For Al3B5N8 (Cm), we search for the strain along [100] under uniaxial stress at which the band gap equals 4.714 eV within 0.005 eV. All runs use HSE06@PBE in GPAW. Before these calculations, r2SCAN relaxes the crystal structures. Runs are possible at -2, -1, 0, +1 and +2 %, and at no other setting.

A first run at -1 % returns 4.612 eV. Since the value is too low and the direction unknown, we add a run at +1 %. It returns 4.705 eV. We continue in the same direction to +2 % and get 4.729 eV. Between the neighbouring settings +1 % and +2 % the result passes the target 4.714 eV, but neither run lands within the tolerance. Of the two, +1 % gives the closer value, 4.705 eV. Interpolating linearly, we place the target at roughly +1.4 %.